# Tuning the band gap of Sn4Se3S5 (Cm) by pressure

The goal is a band gap of 0.552 eV for Sn4Se3S5 (Cm), within 0.020 eV. We vary the pressure and calculate with r2SCAN+rVV10 in the unnamed code. All geometries had been optimized with PBE+D3(BJ) before this work. Calculations are available only at 0, 1, 2 and 4 GPa.

The search begins at 0 GPa, with a result of 0.897 eV. The search began at an end of the available settings. That result exceeds the target. The next candidate is 2 GPa, on the only side left. It yields 0.702 eV. A linear estimate from the last two runs gives about 3.5 GPa. We run at 4 GPa, the closest setting, and obtain 0.549 eV. It matches the target of 0.552 eV within the tolerance. No further runs are needed.